# SnTe (rock salt): adjusting pressure to reach a chosen mean nearest-neighbour distance

At which pressure does SnTe (rock salt) have a mean nearest-neighbour distance of 3.161 Å, within 0.002 Å? We answer this question with PW91 calculations in Quantum ESPRESSO. We can only run the calculations at 0, 0.5, 1, 1.5 and 2 GPa.

At 0.5 GPa, our first run yields 3.184 Å. The current value is too high, and pressure usually brings the atoms closer together. The next setting is therefore 1.5 GPa. It returns 3.162 Å. This lies within the tolerance of the target, so the search ends after two runs.